This search goes through 11 crystals of space group P-4m2 to find one with an elastic constant C12 of 32.0 GPa, within 2.0 GPa. The elastic constant C12 is calculated for one candidate at a time, using PBEsol in VASP 6.6.1. For each candidate, the volume per atom is already known from earlier calculations:

| candidate | volume per atom (Å³) |
|---|---|
| Si5Ge3 | 20.939 |
| Zr3HfO8 | 11.020 |
| In3AgSb2Te2 | 33.873 |
| Si11Sn | 21.090 |
| ZnCdTe2 | 30.965 |
| NaMgCuTe2 | 27.177 |
| Hg4Te3Se | 33.186 |
| Cd4Te3Se | 32.653 |
| Zn4Te3Se | 26.502 |
| CsKCdSe2 | 34.385 |
| Al2TeC | 18.646 |

To choose among the candidates, we lean on earlier results for crystals of space group P-4m2. In those, a larger volume per atom mostly came with a lower elastic constant C12.

The first candidate, NaMgCuTe2, gives 19.5 GPa. That is too low. The next candidate, Zn4Te3Se, has a smaller volume per atom (26.502 Å³) and gives 25.8 GPa. Too low, so the next candidate should have a smaller volume per atom. We take Si11Sn (21.090 Å³) and get 32.9 GPa. This is close enough to the target of 32.0 GPa, so the search ends with this crystal after three runs.